The question addressed was which of 13 crystals that contain molybdenum would have a formation energy of -0.5002 eV/atom with a tolerance of 0.0200 eV/atom. Calculations with r2SCAN+D3(BJ) in VASP were performed on one candidate at a time.

The following table gives the mean atomic mass of each candidate, which was known before the search began.

| candidate | mean atomic mass (u) |
|---|---|
| W2MoSnS8 (P3m1) | 69.90 |
| VReMo2S8 (Pmm2) | 57.13 |
| WMoSe4 (C2/m) | 99.28 |
| Mo2SeS3 (P2_1/m) | 61.18 |
| MoTeSe (P-6m2) | 100.84 |
| Mo4TeSe4S3 (P3m1) | 76.96 |
| MoTeSe (P6_3mc) | 100.84 |
| TaMo3S8 (Imm2) | 60.44 |
| W3MoTe2Se5S (Pm) | 110.80 |
| TaNbMo2S8 (Pm) | 60.19 |
| WMoS4 (P-3m1) | 68.01 |
| NbReMo2S8 (Pmm2) | 60.62 |
| W2Mo2SeS7 (Pm) | 71.91 |

In earlier results for crystals that contain molybdenum, crystals whose mean atomic mass was higher mostly also had a higher formation energy. Candidates were chosen with this in mind.

For NbReMo2S8, the first candidate, the calculated formation energy was -0.9677 eV/atom. Being too low, the result led to the choice of MoTeSe (P-6m2), a crystal with a higher mean atomic mass of 100.84 u, which yielded -0.4984 eV/atom. This result identified the crystal that had been sought, after two runs.